### On the biaxial strain in the (010) plane required for a given minimum direct gap of Cu2SiSe3 (Cc)

To find the biaxial strain in the (010) plane at which Cu2SiSe3 (Cc) has a minimum direct gap of 0.306 eV (within 0.006 eV), I ran a series of PBEsol calculations in GPAW. Runs are possible at -2.4, -1.6, -0.8 and 0 % and at no other settings.

At −1.6 %, the calculation gives 0.361 eV. Because the result is too high and the trend is not yet known, I ran a second calculation at 0 %. The result was 0.289 eV.

Between −1.6 % and 0 % the target is crossed, so I chose −0.8 % within that interval. The result was 0.319 eV. Between −0.8 % and 0 %, two adjacent settings, the result passes the target of 0.306 eV, but neither lies within the tolerance. The search therefore concludes without a match. The nearest result is that of −0.8 %, at 0.319 eV, and a straight line between the two results suggests the target would be reached at approximately −0.45 %.